### Finding the right pressure for a chosen volume per atom in WSnO5 (I4mm)

The task is to find the pressure at which WSnO5 (I4mm) has a volume per atom of 18.4 Å³, within 0.1 Å³, using PBE calculations in VASP 6.6.1. Not every setting is open to calculation. Runs can be carried out at 0, 2, 4 and 8 GPa only.

A first calculation is made at 0 GPa. It returns 19.1 Å³. The result so far is too high, and physics points the way: pressure lowers the volume per atom. Moving accordingly to 4 GPa gives 18.4 Å³. That is within the tolerance, so the search ends after two runs.